## Finding the pressure at which PbTiO3 (P4mm) reaches a target band gap

We look for the pressure at which PbTiO3 (P4mm) has a band gap of 3.38 eV. A difference of 0.01 eV is allowed. The runs use PBE0 in VASP. The crystal structures were relaxed beforehand with PBEsol. We can only run the calculation at 0, 2.5, 5, 7.5 and 10 GPa. No other settings are available.

At 0 GPa, the first run gives 3.60 eV. The first run already sat at an end of the range and came out too high. So the search can only move in one direction. We try 2.5 GPa next. It gives 3.51 eV. A straight line through the last two runs reaches the target at about 6.1 GPa. The nearest available setting is 5 GPa. It gives 3.45 eV. The linear estimate from the last two runs is about 7.9 GPa. The closest setting we can use is 7.5 GPa. There the result is 3.41 eV. A linear estimate puts the target at about 9.4 GPa. We choose the nearest setting, 10 GPa. The run gives 3.38 eV. It is within the tolerance. So five runs were enough to reach the target.